## Choosing the pressure for a target mean nearest-neighbour distance in CdCoB2 (Amm2)

This section looks for the pressure that brings the mean nearest-neighbour distance of CdCoB2 (Amm2) to 2.0104 Å within 0.0010 Å. Each run is a PBEsol calculation in VASP. The available settings are 0, 2.5, 5 and 7.5 GPa. Nothing in between can be computed.

The first run, at 7.5 GPa, gives 1.9963 Å. We know that pressure usually brings the atoms closer together. With the current value too low, that points towards 2.5 GPa, and the run there gives 2.0081 Å. Since the last step went the right way without reaching the target, we try 0 GPa, further on, which gives 2.0142 Å. Here the search runs out of settings. 2.0104 Å lies between what 0 GPa and 2.5 GPa give, but both results are outside the tolerance. The nearer one comes from 2.5 GPa, with 2.0081 Å. A straight line between the two results suggests about 1.6 GPa as the setting that would reach the target.

To keep track of what was done, the runs are summarised here in the order they were made.

| pressure (GPa) | mean nearest-neighbour distance (Å) |
|---|---|
| 7.5 | 1.9963 |
| 2.5 | 2.0081 |
| 0 | 2.0142 |